## Crystals of space group P-4m2 screened by minimum direct gap

Target: a minimum direct gap of 2.935 eV within 0.100 eV. Candidates: 10 crystals of space group P-4m2. Calculations: PW91, VASP 6.6.1, one at a time. For each candidate, the volume per atom is already available from earlier calculations:

```
candidate  volume per atom (Å³)
GaAlN2                    11.19
AlBN2                      8.19
Si7Ge8Sn                  23.00
ScAlN2                    12.57
ZrHfSe4                   24.10
ZrTiO4                    10.84
ZnCdTe2                   32.77
ZrHfS4                    20.65
TaAlO4                    10.09
ZrHfO4                    11.36
```

Earlier results for crystals of space group P-4m2 show that those with a larger volume per atom mostly have a smaller minimum direct gap. This guides the choice among the candidates. For ZrTiO4, the first candidate, the minimum direct gap is 2.351 eV. Too low, so a crystal with a smaller volume per atom is next: AlBN2, with volume per atom 8.19 Å³. It gives 3.090 eV. The linear estimate for the volume per atom is about 8.75 Å³, and of the remaining candidates TaAlO4 comes nearest, with 10.09 Å³. It gives 2.973 eV. This meets the target of 2.935 eV, so the search ends with this crystal.